**Finding the pressure at which ZrHfMo4 (F-43m) reaches a target lattice parameter a**

We now ask at which pressure the lattice parameter a of ZrHfMo4 (F-43m) reaches 7.529 Å, to within 0.008 Å, and we answer this with calculations using PBE in GPAW. In answering this, we are restricted to the settings at which a run can be made, namely 0, 5, 10 and 15 GPa.

The first run, at 0 GPa, gives 7.587 Å.

So far the result is too high. Physics tells us that pressure usually shortens the lattice parameters, and following that hint we move to 5 GPa, where the value comes out at 7.525 Å.

Since this is within the tolerance of the target, the search ends at this point.

If we interpolate between the runs, the value of exactly 7.529 Å corresponds to about 4.68 GPa.